Task: find the share of Se replaced by S at which the volume per atom of In4Se3 (Pnnm) reaches 24.79 Å³, within 0.10 Å³. Calculations with LDA in the unnamed code answer this. The available settings are limited to 0, 8.3, 58.3, 83.3 and 100 %. No other values can be run.

The first run, at 100 %, gives 23.85 Å³. The opening run at the end of the available range fell short of the target. With one side excluded, 83.3 % is tried next. It gives 24.26 Å³. A straight-line estimate gives about 61.7 %. The nearest setting, 58.3 %, yields 24.77 Å³. With this result inside the tolerance, the search ends. It took three runs.